Using HSE06@PBE in GPAW, we search for the biaxial strain in the (001) plane that gives Si2GeN4 (P2_1/m) a band gap of 5.302 eV, within 0.030 eV. The calculations start from structures that had already been relaxed with PBEsol. Only the settings -3, -1.5, 0, +1.5 and +3 % were available for the calculations.

We start at 0 %, which gives 5.223 eV. That is too low, and one run does not tell us which way to go, so a second run follows at +3 %. It gives 4.758 eV. Since the result moved away from the target, we try the other side at −1.5 %. The result is 5.360 eV. The results for −1.5 % and 0 %, two neighbouring settings, bracket the target of 5.302 eV, but each lies outside the tolerance. The nearest is the one for −1.5 %, which gives 5.360 eV. A straight line between the two results crosses the target at about −0.9 %.